At which share of Al replaced by Sc does AlN (zinc blende) reach a mean nearest-neighbour distance of 1.91 Å, to within 0.01 Å? This is settled by MACE-MPA-0 calculations run in MACE. Available settings for the runs: 0, 25, 50, 75 and 100 %, and no others.

First run at 50 %: 1.98 Å.

That is too high, and one run does not show which way to move, so a second run goes at 25 %. It gives 1.95 Å.

Still short of the target, though the direction was right. Next is 0 %, with 1.91 Å.

That is within tolerance, so the search stops here.